The aim is to find the biaxial strain in the (001) plane at which the volume per atom of Li3PO4 (Pnma) reaches 10.07 Å³, within 0.02 Å³. This is determined from MACE-MPA-0 calculations in MACE 0.3.16. No runs can be made at settings other than -3, -2, -1 and 0 %.

A first run at 0 % yields 10.33 Å³. The next run uses -2 % and gives 10.06 Å³. It was chosen because the value so far is too high and stretching a crystal usually gives it more volume. The value falls inside the tolerance, which ends the search. From interpolation between the calculated points, 10.07 Å³ corresponds to roughly -1.93 %.